The task is to find, among 13 crystals that contain oxygen, one whose density equals 4.170 g/cm³ within 0.100 g/cm³. Calculations with PBE+U in Quantum ESPRESSO 7.5 are done one candidate at a time. We already know the mean atomic mass of all candidates. It is listed below.

| candidate | mean atomic mass (u) |
|---|---|
| HfTiO4 (P2/c) | 48.39 |
| PbTiO3 (P4mm) | 60.61 |
| TiGeO4 (Cmmm) | 30.75 |
| BaTiO3 (Amm2) | 46.64 |
| BaSrZrTiO6 (F-43m) | 46.00 |
| HfGeO4 (Cmmm) | 52.52 |
| ZrGeO4 (Cmmm) | 37.98 |
| Ti2Pb2SO5 (Amm2) | 62.22 |
| ZrTiO4 (P-4m2) | 33.85 |
| NaTi2BiO6 (P4mm) | 42.37 |
| Ba2TiSnO6 (P4mm) | 53.72 |
| Sc2Ti2O7 (C2/m) | 27.06 |
| TiSiO4 (Cmmm) | 23.32 |

For crystals that contain oxygen, earlier results indicate that the mean atomic mass and the density tend to rise together. This informs which candidate to try. The starting candidate is PbTiO3. The value obtained is 7.156 g/cm³. Too high. We move to a lower mean atomic mass and select TiGeO4, with 30.75 u. There the value is 4.943 g/cm³. The result lies above the target. We therefore turn to a crystal with a lower mean atomic mass: TiSiO4, at 23.32 u. Its value is 4.123 g/cm³. This is the crystal we were looking for.